The goal is a crystal with a band gap of 0.9 eV. A deviation of up to 0.1 eV is accepted. There are 11 crystals that contain zinc to choose from. We calculate them one by one with RPBE+D3 in GPAW. All structures were first relaxed with PBE. The calculations here used those structures.

The mean atomic mass of each candidate is already known. The table lists it.

| candidate | structure | mean atomic mass (u) |
|---|---|---|
| MgZnSe2 | P3m1 | 61.9 |
| ZnCdHgTe3 | P3m1 | 126.9 |
| ZnCd2HgTe2Se2 | Pc | 113.0 |
| ZnHgTeSe | Pmm2 | 118.1 |
| Zn3CdO4 | P3m1 | 46.6 |
| Mg2ZnO3 | C2/m | 27.0 |
| MgZnO2 | R-3m | 30.4 |
| CaZnCdTe3 | P3m1 | 100.1 |
| LiZnN | half-Heusler | 28.8 |
| MgZnSeS | P3m1 | 50.2 |
| Ba2ZnBiAs | Ima2 | 124.8 |

Earlier work on crystals that contain zinc shows a trend. A higher mean atomic mass mostly comes with a smaller band gap. The next candidate is chosen with this in mind.

For Ba2ZnBiAs, the first candidate, the band gap is 0.4 eV. Too low. The next candidate should have a lower mean atomic mass. CaZnCdTe3, at 100.1 u, gives 1.0 eV. This meets the target of 0.9 eV, so the search ends here.